# Searching among crystals that contain lanthanum for a crystal with a chosen density

Which of 13 crystals that contain lanthanum reaches a density of 10.42 g/cm³, within 0.10 g/cm³? To answer this, the density is computed with PET-MAD-S 1.6 in UPET for one candidate at a time. Each candidate's mean atomic mass is already known and serves as a guide. The values are listed below.

```
candidate,structure,mean atomic mass (u)
La3Sn7,Cmmm,124.77
LaScO3,Pnma,46.37
KLaC2O6,Cm,29.80
La3AlC,Pm-3m,91.14
NaLaCd4P4,P2/m,73.54
CaLaAuSi3,Amm2,76.70
LaInPt,P-62m,149.60
La2Ti2O7,Fd-3m,44.14
LaAs2,P2_1/c,96.25
La2YCd3,P-3m1,117.33
LaPd2Ge2,I4/mmm,99.40
LiLaBi2O7,I-4m2,61.44
LaMg2Te3F,P-6m2,84.19
```

Earlier results for crystals that contain lanthanum indicate that a higher mean atomic mass mostly goes with a higher density, and the workflow uses this to choose among the candidates.

The first calculation, for La2Ti2O7, yields 5.70 g/cm³. With the last result too low, LaInPt is chosen next for its higher mean atomic mass of 149.60 u. Its calculation gives 10.40 g/cm³. Since the result lies within the tolerance around the target of 10.42 g/cm³, this crystal is the one sought, and the search is complete.